Target minimum direct gap: a search over crystals that contain nitrogen

This section looks for a minimum direct gap of 1.46 eV among 12 crystals that contain nitrogen, with a tolerance of 0.20 eV. Calculations use r2SCAN in the unnamed code and are done one by one. All structures had first been relaxed using PBEsol. The candidates and their known mean atomic mass are listed here.

| candidate | mean atomic mass (u) |
|---|---|
| YSc3Al2N6 (C2/m) | 30.15 |
| Hf3Si3N8 (P-6) | 52.27 |
| ZrSi2N4 (R3m) | 29.06 |
| Sc4InN5 (C2/m) | 36.47 |
| AlGa3In2N6 (P31m) | 45.82 |
| Sc2InN3 (P-3m1) | 41.13 |
| Si3N4 (P31c) | 20.04 |
| Sc3InN4 (C2/m) | 38.21 |
| Ga3In2AsN4 (P1) | 56.98 |
| Ga3InN4 (Cm) | 47.50 |
| MgSiN2 (R-3m) | 20.10 |
| Ca2VN3 (C2/c) | 28.85 |

Earlier results for crystals that contain nitrogen show that those with a higher mean atomic mass mostly have a smaller minimum direct gap. This guides the choice. The first candidate is Ca2VN3. Its minimum direct gap comes out at 2.13 eV. To bring the value down, a crystal with a higher mean atomic mass is chosen. This is Sc4InN5 (36.47 u), which gives 1.68 eV. Drawing a straight line through the last two results gives a mean atomic mass near 40.20 u. Next is Sc2InN3, with 41.13 u. It gives 1.92 eV. The result for Sc2InN3 moved away from the target, against the rule of thumb. The mean atomic mass is not all that counts. The search continues. To bring the value down, a crystal with a higher mean atomic mass is chosen. This is AlGa3In2N6 (45.82 u), which gives 1.65 eV. This meets the target. AlGa3In2N6 gives 1.65 eV. The search took four runs.